## Finding the biaxial strain in the (001) plane at which SnSiO4 (Cmmm) reaches a target minimum direct gap

At which biaxial strain in the (001) plane does the minimum direct gap of SnSiO4 (Cmmm) come to 3.74 eV, within 0.02 eV? This was determined from G0W0@PBE calculations in VASP 6.6.1. Each structure had been relaxed with PBEsol before the present calculations. Only the settings 0, +0.8, +1.6 and +2.4 % are accessible in the present set of runs.

We started at +1.6 %, which gives 3.89 eV. The value exceeds the target, and with a single run the direction is unknown. At 0 %, a second calculation gives 4.19 eV. At +2.4 %, the setting closest to the linear estimate of +2.40 %, the result is 3.75 eV. The result agrees with the target of 3.74 eV within the tolerance, so the search stopped here.